## A chosen transverse speed of sound sought among crystals that contain rubidium

For 13 crystals that contain rubidium, the aim was to find one with a transverse speed of sound of 1.758 km/s, within 0.030 km/s. The transverse speed of sound was obtained one candidate at a time, with PET-MAD-S 1.6 in UPET. For each candidate the volume per atom was known beforehand from earlier calculations, as shown in the following table.

```
candidate,volume per atom (Å³)
RbK2Au3Sb2 (R3m),31.7
CsRbMg2F6 (P4/mmm),14.1
CsRbSI3Br3 (R3m),37.5
CsRb3Au4 (Im-3m),35.0
CsRbF2 (P4/mmm),24.9
RbCu4Te3 (P4/mmm),23.9
Cs4RbF5 (C2/m),26.2
RbTlTe (Pnma),42.4
RbLi2Au3 (P-3m1),23.3
RbClF2 (R-3m),19.0
CsRbGe2Cl6 (Pm),33.0
Cs2Rb2PCl (R-3m),45.8
Cs3RbBa4I12 (Pm),49.6
```

Earlier results for crystals that contain rubidium show that those with a larger volume per atom mostly have a lower transverse speed of sound, and this was used to guide the choice of candidates.

The first candidate taken was CsRb3Au4, and its transverse speed of sound came out as 1.082 km/s. To bring the result up, RbLi2Au3 was taken next, as its volume per atom of 23.3 Å³ is smaller. It gave 1.272 km/s. Too low a result was obtained, and the next candidate, CsRbMg2F6, was picked for its smaller volume per atom of 14.1 Å³. Its result is 3.154 km/s. From a straight line through the last two results, a volume per atom of about 20.9 Å³ would be needed. RbClF2, with 19.0 Å³, is the closest of those left and gave 1.901 km/s. Based on the runs so far and the rule that guided them, a volume per atom between 19.0 Å³ and 23.3 Å³ would be required. None of the remaining candidates lies in that interval, so the search has been ended. RbClF2 came closest, at 1.901 km/s.